We seek the pressure at which MgHf2O5 (Cmcm) has a lattice parameter a of 3.926 Å, within 0.003 Å. The answer comes from MACE-MPA-0 calculations in MACE. We can compute results at 0, 2.5, 5 and 7.5 GPa, and at no other setting.

At 2.5 GPa, the first run yields 3.963 Å. A value that is too high calls for a change of setting. Since pressure usually shortens the lattice parameters, the change went toward 5 GPa. This gave 3.942 Å.

The last two runs suggest, on a straight line, about 6.9 GPa. So the next run is at 7.5 GPa, the nearest setting. It gives 3.924 Å. The search ends here. The setting 7.5 GPa gives 3.924 Å, which meets the target.